## Crystals that contain hydrogen: search for a prescribed effective hole mass

This section describes a search among 13 crystals that contain hydrogen for one whose effective hole mass equals 0.74 mₑ, within 0.03 mₑ. Each candidate is calculated individually with PBE in VASP 6.6.1.

Earlier calculations provide the band gap for every candidate, as summarised in the following table.

| candidate | band gap (eV) |
|---|---|
| Sr2H3I (P-3m1) | 2.1 |
| CsAlH4 (I-4m2) | 4.5 |
| Ag2HBr (P4/nmm) | 1.2 |
| Na4LiH5 (I4/mmm) | 3.7 |
| CsAgH4SO5 (Cm) | 3.1 |
| LaH3O3 (P6_3/m) | 3.7 |
| AlTlH4 (I-4m2) | 2.4 |
| Al3GaH12 (R-3m) | 2.0 |
| Na5Sb5P6H2 (Cm) | 0.4 |
| MgZnH3F (Cm) | 1.8 |
| NaAgPdH4 (P4/nmm) | 0.6 |
| Ba2Hf2H3N3 (P-4m2) | 1.4 |
| NaCuTe2H2 (Pccm) | 1.3 |

In earlier results for crystals that contain hydrogen, those with a larger band gap have mostly shown a larger effective hole mass. The search makes use of this relation when selecting candidates.

The search begins with Ba2Hf2H3N3. Its effective hole mass is calculated to be 0.67 mₑ. Being below the target, this result points to a crystal with a larger band gap. MgZnH3F, whose band gap is 1.8 eV, gives 0.72 mₑ. This is the crystal that was sought, and the search concludes here.